To find which of 12 crystals that contain gallium reaches a maximum zone-centre phonon frequency without LO shift of 606.0 cm⁻¹ (within 20.0 cm⁻¹), I calculated candidates one after the other using MACE-MPA-0 in MACE 0.3.16. The mean atomic mass was already known for every candidate, as listed below.

```
candidate     structure  mean atomic mass (u)
Al7GaAu4            R3m                 87.21
Mn3Ga2Co6Si       P-3m1                 57.16
Sc2GaIn2Sb5        Imm2                 99.81
GaInO3         P6_3/mmc                 46.51
MgGaCu2           I-4m2                 55.28
TbGaCd2         Heusler                113.37
Ga2SbAs            P3m1                 84.03
Sc4AlGaAs6         P3m1                 60.51
MgZnGa2In2O8         Pm                 41.91
Ti4Al3Ga           Pmmm                 42.77
GaAuSe2             R3m                106.16
AlGa4As4P         I-4m2                 63.65
```

For crystals that contain gallium, previous results suggest that the mean atomic mass and the maximum zone-centre phonon frequency without LO shift mostly move in opposite directions. Candidates with a higher mean atomic mass should therefore have a lower maximum zone-centre phonon frequency without LO shift, and I chose on that basis.

I started with TbGaCd2, which gave 128.8 cm⁻¹. That is too low, so the next candidate needed a lower mean atomic mass: MgZnGa2In2O8, with 41.91 u. It gave 605.3 cm⁻¹. That puts it within the tolerance, so I stopped the search with this crystal.